On the biaxial strain in the (010) plane required for a given density of Si3GeSnC3 (Pm)

I searched for the biaxial strain in the (010) plane that gives Si3GeSnC3 (Pm) a density of 4.854 g/cm³, accepting a deviation of 0.008 g/cm³. All runs used LDA with GPAW. Runs are possible at -2.4, -1.6, -0.8 and 0 % and at no other settings.

At 0 %, the calculation gives 4.752 g/cm³. Because stretching a crystal usually lowers its density, and the current value is too low, the appropriate next step is -1.6 %. The run there gives 4.850 g/cm³. That is close enough to the target of 4.854 g/cm³, and the search concludes after two runs.